## Adjusting the pressure until ZrPbN2 (P3m1) has the wanted band gap

At what pressure does ZrPbN2 (P3m1) reach a band gap of 0.44 eV, to within 0.02 eV? I run PBE+D3(BJ) calculations in VASP to answer that. The available runs cover 0, 1.5, 3, 4.5 and 6 GPa, with nothing in between.

My first run is at 0 GPa. It gives 0.89 eV. The first run was made at an extreme of the available settings, and the value obtained was too high. Only the settings on one side therefore remain, and 1.5 GPa is taken next. It gives 0.74 eV. From the last two runs, a linear estimate gives about 4.5 GPa. The nearest available setting is 4.5 GPa, and there I get 0.52 eV. Drawing a straight line through the last two results, I expect the target near 5.6 GPa. I run the nearest available setting, 6 GPa, and get 0.43 eV. It falls within the tolerance, which ends the search after four runs.